The aim was to find the strain along [0001] under uniaxial stress that brings the mean nearest-neighbour distance of Zr4HfCN4 (R-3m) to 2.271 Å, within 0.001 Å. I calculated it with LDA in VASP. Only the settings 0, +1.5, +3 and +4.5 % are open to calculation here.

I started at 0 %, which gives 2.257 Å. The current value is too low. From physics, stretching a crystal usually moves its atoms apart. The next setting is therefore +3 %, and there the value is 2.266 Å. The linear estimate from the last two runs is about +4.7 %. I used +4.5 %, the nearest setting available, and it gives 2.271 Å. With this result the search is finished, after three runs in total.

The table below records every run, in the order in which I performed them.

<table>
<tr><th>strain (%)</th><th>mean nearest-neighbour distance (Å)</th></tr>
<tr><td>0</td><td>2.257</td></tr>
<tr><td>3</td><td>2.266</td></tr>
<tr><td>4.5</td><td>2.271</td></tr>
</table>